**Finding the strain along [110] under uniaxial stress at which Al2CoIr (P4/mmm) reaches a target uniaxial stress**

At which strain along [110] under uniaxial stress does the uniaxial stress of Al2CoIr (P4/mmm) reach 6.70 GPa, within 0.70 GPa? This question is answered by calculations with PBEsol in VASP. The setup permits calculations at -2, -1, +1 and +2 %, and no other values can be chosen.

The run at -2 % serves as a starting point and gives -6.94 GPa. It is known that more stretching needs more tensile stress. With the present value too low, the search therefore continues with +1 %, and the result is 3.31 GPa. According to a straight line through the last two points, the target lies at roughly +2.0 %. At +2 %, the nearest available setting, the value is 6.47 GPa. Since this is within the tolerance, the search is complete.

For reference, the following table summarises every run in the sequence in which it was performed.

```
strain (%)  uniaxial stress (GPa)
-2                          -6.94
1                            3.31
2                            6.47
```